At which biaxial strain in the (0001) plane does the mean nearest-neighbour distance of YAlIn2N4 (P3m1) reach 2.0955 Å, within 0.0009 Å? Calculations with PBE in Quantum ESPRESSO 7.5 can answer this. Runs were possible at a fixed set of settings only. These were 0, +0.75, +1.5 and +2.25 %.

We start at 0 %. The result is 2.0836 Å.

The current value is too low. Here the physics helps, since stretching a crystal usually moves its atoms apart. The next setting is therefore +1.5 %. It gives 2.0950 Å.

This is close enough to the target of 2.0955 Å. The search stops after two runs.